### The electron affinity of films that contain aluminium and the search for a target value

Which of 15 films that contain aluminium has an electron affinity of 3.7 eV, within 0.1 eV? We calculated the electron affinity with HSEsol in VASP, one candidate at a time. All structures were first relaxed with r2SCAN.

For each candidate, the band gap is known from earlier calculations, as shown in the following table.

| candidate | crystal structure | film | band gap (eV) |
|---|---|---|---|
| AlIn2As3(100) | I-4m2 | 6.3 Å | 0.90 |
| Al3In2P5(11-20) | R3m | 6.0 Å | 1.25 |
| AlGeP(11-20) | P3m1 | 3.9 Å | 1.62 |
| Al3AsPN(11-20) | P3m1 | 5.5 Å | 1.37 |
| AlBN2(11-20) | P3m1 | 8.6 Å | 3.94 |
| AlGaSbAs(11-20) | R3m | 8.3 Å | 1.44 |
| Al3As2P(11-20) | P3m1 | 7.9 Å | 1.91 |
| ScAl2InN4(11-20) | P3m1 | 6.6 Å | 2.64 |
| AlGa2In2P5(11-20) | R3m | 7.9 Å | 1.97 |
| Y2ScAlO6(11-20) | P-6m2 | 3.5 Å | 4.99 |
| Al4InSb4P(100) | I-4 | 19.2 Å | 1.07 |
| AlInAs2(11-20) | P3m1 | 8.3 Å | 2.11 |
| Al4GaSb5(11-20) | R3m | 8.7 Å | 1.32 |
| AlAs(110) | zinc blende | 14.1 Å | 1.49 |
| AlGa4P5(11-20) | R3m | 3.8 Å | 2.65 |

Earlier results for films that contain aluminium show that those with a larger band gap mostly have a smaller electron affinity. We used this to guide the choice.

We began with Al4GaSb5(11-20), which gives 4.0 eV. The result exceeds the target. AlGeP(11-20), with its larger band gap of 1.62 eV, gives 4.0 eV. The value is too high. The next candidate, AlGa2In2P5(11-20), has a larger band gap of 1.97 eV and gives 3.9 eV. A straight line through the last two results points to a band gap near 2.67 eV. The nearest candidate left is AlGa4P5(11-20) (2.65 eV), and it gives 3.5 eV. A straight line through the last two results puts the target at a band gap of about 2.31 eV. Of the remaining candidates, AlInAs2(11-20) comes nearest (2.11 eV). It gives 3.6 eV. This crystal meets the target of 3.7 eV, and the search ends.